The lattice parameter c of Sr2CuO3 (Immm) depends on the share of Sr replaced by Pb. Target: 12.6041 Å, tolerance 0.0200 Å. Each run is an r2SCAN calculation in the unnamed code. Results can be obtained only for 0, 25, 50, 75 and 100 %.

We begin at 25 % and get 12.6944 Å. Above target. We try 75 % to learn which way to move. It gives 12.8939 Å. The last two points, joined by a straight line, hit the target near 2 %. Next run: 0 %. Result: 12.5963 Å. This falls within the tolerance, and the search is done.